The question was at which pressure the density of ScB2 (P6/mmm) reaches 4.06 g/cm³, within 0.02 g/cm³. I answered it with PET-OMAD-S calculations in UPET. Keep in mind that the calculations can only be done at 0, 5, 10, 15 and 20 GPa.

At 0 GPa, the first result was 3.75 g/cm³.
With the current value too low, and given that pressure raises the density, the sensible next step was 5 GPa. It produced 3.86 g/cm³.
Drawing a straight line through the last two results puts the target near 14.1 GPa, so I went to the closest setting, 15 GPa, and got 4.05 g/cm³.
With that, the target of 4.06 g/cm³ is met within the tolerance, and the search is done.